### ZrTiO4 (Pmma): setting the lattice parameter a by share of Ti replaced by Sn

Target: a lattice parameter a of 6.7604 Å for ZrTiO4 (Pmma), within 0.0006 Å. The setting varied is share of Ti replaced by Sn, and each run uses rigid-ion Morse in LAMMPS. Runs can be performed only at 0, 25, 50, 75 and 100 %.

Starting at 75 % gives 6.8144 Å. Too high, but a single run cannot show which way to go. A second run at 50 % gives 6.8049 Å. Moving on in the same direction to 25 % gives 6.7621 Å. That moved towards the target but fell short. Going further, to 0 %, gives 6.7605 Å. That meets the target of 6.7604 Å within the tolerance, and the search stops after four runs.

All runs described above are listed below in the order in which they were carried out.

| share replaced (%) | a (Å) |
|---|---|
| 75 | 6.8144 |
| 50 | 6.8049 |
| 25 | 6.7621 |
| 0 | 6.7605 |